Among 13 crystals that contain arsenic, the question is which has a minimum direct gap of 0.229 eV, within 0.050 eV. To answer it, candidates are calculated in turn with vdW-DF-cx in SIESTA. The table below lists the volume per atom of each candidate, taken from earlier calculations.

```
candidate,structure,volume per atom (Å³)
MgGeAs2,Pna2_1,25.7
BaCdAsF,P4/nmm,22.9
Al4SbAs2P,R3m,24.3
Al3As2P,I-4m2,22.6
Zn2Si2As3P,C2,21.4
ScPdAs,half-Heusler,18.9
In5AsP4,R3m,26.8
AgAsBr4,C2/m,28.0
Ag3AsS3,R3c,20.4
Al2InSbAs2,P3m1,27.4
Mg2AsBr,R3m,29.4
GaAsP2S6,R3,22.0
NaLi2As,Heusler,17.0
```

To choose among the candidates, we use what earlier results for crystals that contain arsenic show: a larger volume per atom mostly comes with a smaller minimum direct gap. The first calculation, for Al2InSbAs2, gives a minimum direct gap of 0.288 eV. That is too high, so the next candidate has a larger volume per atom: AgAsBr4, with 28.0 Å³. It gives 1.063 eV. The result for AgAsBr4 moved away from the target, against the rule of thumb, so the volume per atom is not all that counts. The search continues. Since the result lies above the target, we turn to a crystal with a larger volume per atom. This is Mg2AsBr, at 29.4 Å³, and it gives 0.195 eV. This crystal is the one that was looked for, so the search ends here.